Calculations with MACE-MPA-0 in MACE are used to determine the pressure at which the mean nearest-neighbour distance of PdPtSi2 (Pmn2_1) equals 2.433 Å, within 0.001 Å. Runs can be performed at 0, 3, 6 and 12 GPa, and at no other setting.

A first calculation at 0 GPa gives 2.442 Å. It is known that pressure usually brings the atoms closer together. As the value was too high, the search moved to 3 GPa, and the result was 2.438 Å.

From a straight line through the two latest runs, the target lies at about 6.8 GPa. The nearest setting available is 6 GPa. It gives 2.433 Å. The deviation from the target is within the tolerance. The search therefore ends.